Adjusting biaxial strain in the (001) plane to reach a chosen density in Zr3AlN (Cmcm)

This workflow looks for the biaxial strain in the (001) plane that brings the density of Zr3AlN (Cmcm) to 6.024 g/cm³, allowing a deviation of 0.006 g/cm³, and answers the question with PBE calculations in VASP 6.6.1. The available settings are -1.5, -1, -0.5 and 0 %, and runs at any other setting are not possible.

At -0.5 %, the starting point, the result is 5.986 g/cm³.

It is known that stretching a crystal usually lowers its density. With the value so far too low, the workflow continues on the side this indicates and calculates -1 %, which yields 6.027 g/cm³.

With this, the target of 6.024 g/cm³ is met within the tolerance, and no further runs are needed.